## Tuning the ionisation energy of InBPN (P3m1) by thickness of a film with (11-20) faces

We searched for the thickness of a film with (11-20) faces that brought the ionisation energy of InBPN (P3m1) to 5.301 eV, to within 0.020 eV, using HSE03 calculations in the unnamed plane-wave code. Before these calculations, the crystal structures had been relaxed with PBE. Only a fixed set of settings was available for the simulations: 5.1, 6.8, 8.4 and 10.1 Å.

The first run, at 10.1 Å, gave 4.860 eV. The first run had used the setting at one end of the range, and its value came out too low. That left only settings on one side, so the next run used 8.4 Å, which gave 5.077 eV.

The result moved toward the target without reaching it, so the search continued to 6.8 Å, which gave 5.128 eV. That step went the right way but not far enough, so the next run was at 5.1 Å, further on. It gave 5.294 eV. That was close enough to 5.301 eV, and the search ended after four runs.